**Determination of the pressure that gave MgF2 (rutile) the wanted band gap**

Calculations with GLLB-SC in GPAW were run to find the pressure that brought the band gap of MgF2 (rutile) to 12.997 eV within 0.020 eV. Before these calculations, all structures were relaxed with PBEsol. Runs were restricted to 0, 2, 4 and 6 GPa.

The search started at 0 GPa, which gave 12.627 eV.

The initial setting was at one end of the range, and the result was too low. All remaining candidates lay on one side of it. The next run used 2 GPa and gave 12.773 eV.

By linear estimate from the two latest runs, the target lay near 5.1 GPa. The next run used 6 GPa and gave 13.005 eV.

This was within the tolerance, and the search ended after three runs.